### A target density sought within crystals that contain selenium

Which of 10 crystals that contain selenium has a density of 5.41 g/cm³, to within 0.07 g/cm³? Candidates are calculated one after another with PET-OMat-S in UPET 0.3.1. For all candidates, the mean atomic mass is available in advance, as shown below.

\begin{tabular}{lrr}
\hline
candidate & structure & mean atomic mass (u) \\
\hline
ScGeSbSe4 & I-4m2 & 79.3 \\
Zn2AlCuSe4 & I-42m & 67.1 \\
BeCd4Te4Se & R3m & 104.8 \\
InAu2BSe4 & I-4 & 104.4 \\
MgCd4Hg3Se4S4 & P3m1 & 95.0 \\
GeBi2Te2Se2 & I-4m2 & 129.1 \\
CdPbSeS & P6\_3mc & 107.7 \\
Cd4TeSeS2 & R3m & 90.0 \\
ScGaGeSe4 & I-4m2 & 71.9 \\
In2CuAgSe4 & Ama2 & 89.6 \\
\hline
\end{tabular}

The search is guided by earlier results for crystals that contain selenium: in these, a higher mean atomic mass is mostly accompanied by a higher density.

Zn2AlCuSe4 is taken as the starting candidate, and its density is found to be 4.87 g/cm³. With the value too low, ScGeSbSe4 is chosen next for its higher mean atomic mass of 79.3 u. The calculation returns 5.17 g/cm³. From the last two results, a linear estimate suggests a mean atomic mass of about 89.1 u. The nearest candidate still available is In2CuAgSe4, with a mean atomic mass of 89.6 u. It returns 5.46 g/cm³. The result is within the tolerance, and the search ends with this crystal.